The 14 candidates are films that contain gallium, and the aim is an electron affinity of 4.136 eV within 0.070 eV. Calculations use PBE in Quantum ESPRESSO, one candidate per run.

Earlier calculations give the following values of band gap for the candidates.

| candidate | crystal structure | film | band gap (eV) |
|---|---|---|---|
| Ga2In3AsP4(11-20) | R3m | 4.1 Å | 1.79 |
| AlGa2P3(100) | Cmc2_1 | 11.6 Å | 1.70 |
| GaIn4As5(100) | Imm2 | 4.3 Å | 1.49 |
| Al4GaN5(10-10) | – | 14 Å, Ga at the surface | 2.45 |
| GaAlN2(100) | Pmn2_1 | 6.3 Å | 2.21 |
| Ga5InAs6(010) | Cm | 12.4 Å | 0.77 |
| Sc2Al3GaN6(100) | C2/m | 9.1 Å | 0.84 |
| AlGa2In3N6(10-10) | P31m | 10.1 Å | 0.85 |
| Ga2O3(001) | C2/m | 22.9 Å | 0.95 |
| Ga4InSb5(11-20) | R3m | 6.7 Å | 0.19 |
| Ga2InN3(100) | Cmc2_1 | 15.0 Å | 1.10 |
| Al2GaAs3(100) | – | 8 Å, As at the surface | 1.14 |
| Al2Ga2InAs5(11-20) | R3m | 8.2 Å | 1.14 |
| Al4GaAs2P3(100) | Imm2 | 5.9 Å | 0.42 |

Earlier results for films that contain gallium show that those with a larger band gap mostly have a smaller electron affinity. This was used to guide the choice.

A first calculation, for Ga2InN3(100), gives 4.962 eV.

Above target, so the next candidate has a larger band gap: Ga2In3AsP4(11-20) at 1.79 eV, giving 3.650 eV.

A straight line through the last two results puts the target at a band gap of about 1.53 eV. Of those left, GaIn4As5(100) comes nearest (1.49 eV) and gives 3.634 eV.

The rule of thumb fails for GaIn4As5(100): its result lies further from the target. The band gap therefore does not decide alone. More candidates follow. Since the last value falls short of the target, a candidate with a smaller band gap is chosen. Al2GaAs3(100) (1.14 eV) gives 4.089 eV.

The target of 4.136 eV is met by this crystal. The search is complete after four runs.